Here the question is which of 8 copper vacancies reaches a defect formation energy of -0.65 eV, within 0.07 eV. We answer it by calculating one candidate after another with PET-OMAD-S in UPET.

Previous calculations fix the maximum shift of a host atom of every candidate. The table below gathers these results.

| candidate | crystal structure | defect | max. shift of a host atom (Å) |
|---|---|---|---|
| YAl8Cu4 | I4/mmm | Cu vacancy, cell of 25 atoms | 0.1 |
| Cu4I3Cl | P-43m | Cu vacancy, cell of 31 atoms | 0.2 |
| ZnCu3 | P-6m2 | Cu vacancy (next to 9 Cu and 3 Zn), cell of 35 atoms | 0.0 |
| Al6Cu2Ru | P-3m1 | Cu vacancy, cell of 35 atoms | 0.7 |
| Cu2Sb | P4/nmm | Cu vacancy (9-fold site), cell of 23 atoms | 0.1 |
| CaCuO2 | P4/mmm | Cu vacancy, cell of 31 atoms | 0.1 |
| Cu4IBr3 | P-43m | Cu vacancy, cell of 31 atoms | 0.2 |
| SrCu2Ge2 | I4/mmm | Cu vacancy, cell of 24 atoms | 0.1 |

For copper vacancies, earlier results link a larger maximum shift of a host atom to a lower defect formation energy in most cases, and the search relies on this link.

First in line is the Cu vacancy in Cu2Sb, with a calculated defect formation energy of 0.16 eV. That is too high, so the next candidate has a larger maximum shift of a host atom: the Cu vacancy in Cu4I3Cl, at 0.2 Å. It gives -0.62 eV. This matches the target of -0.65 eV, and the search stops after two runs.